The aim is to find which of 10 crystals of space group F-43m that contain oxygen has a minimum direct gap of 0.468 eV within 0.070 eV. Calculations with PBE in VASP treat the candidates one after the other. Earlier calculations provide the formation energy of each candidate, listed in the following table.

```
candidate   formation energy (eV/atom)
K2CaZrO4                        -2.301
SrLaTaZnO6                      -2.741
NaLaHfTiO6                      -3.103
CaZrSnPbO6                      -2.306
BaSrHfPbO6                      -2.510
Cd4SiSnO8                       -1.446
RbSrLaWO6                       -2.624
K2MgSiO4                        -2.374
KSrLaTeO6                       -1.963
MgSc4ZnO8                       -3.105
```

The choice of candidates follows a trend seen in earlier results for crystals of space group F-43m that contain oxygen. In these, a higher formation energy usually comes with a smaller minimum direct gap.

For KSrLaTeO6, the first candidate, the calculation gives 2.318 eV. A higher formation energy should lower the result, so we calculate Cd4SiSnO8, with -1.446 eV/atom, and find 0.429 eV. Cd4SiSnO8 meets the target with 0.429 eV, after two runs.